Screening crystals that contain gallium for a crystal with a given band gap

This section identifies a crystal among 14 crystals that contain gallium whose band gap equals 2.13 eV within 0.09 eV. Each candidate is calculated in turn with HSEsol in the unnamed plane-wave code. Before computing these values, we optimize the structures with PBEsol.

The following table gives the known mean atomic mass of each candidate.

| candidate | mean atomic mass (u) |
|---|---|
| AlGaO3 (Cm) | 28.94 |
| ScAlGa4In2Se12 (P1) | 76.41 |
| AlGa3P4 (R3m) | 45.01 |
| AlGa2Sb2As (P3m1) | 80.81 |
| GaAuTe2 (I4/mcm) | 130.47 |
| Ga2InBN4 (Cm) | 40.14 |
| GaCuSe2 (P3m1) | 72.80 |
| GaCuSe2 (I-42d) | 72.80 |
| GaP (zinc blende) | 50.35 |
| AlGa2SbN2 (Imm2) | 52.70 |
| GaIn2P3 (Imm2) | 65.38 |
| Ga2InBN4 (P3m1) | 40.14 |
| YGa2BN4 (Cm) | 36.90 |
| YGa2InN4 (P3m1) | 49.90 |

The choice of candidates follows a trend seen in earlier results for crystals that contain gallium. In these, a higher mean atomic mass usually comes with a smaller band gap.

Our first calculation, for AlGa2Sb2As, gives 0.83 eV.

Since the result is too low, the next candidate has a lower mean atomic mass. AlGa2SbN2 (52.70 u) gives 0.00 eV.

Contrary to the rule of thumb, AlGa2SbN2 takes the value further from the target. The mean atomic mass evidently does not decide the outcome alone, and the search goes on. Since the result is too low, the next candidate has a lower mean atomic mass. AlGaO3 (28.94 u) gives 4.94 eV.

A higher mean atomic mass should lower the result, so we calculate GaP, with 50.35 u, and find 2.17 eV.

This crystal is therefore the one we look for, and the search ends.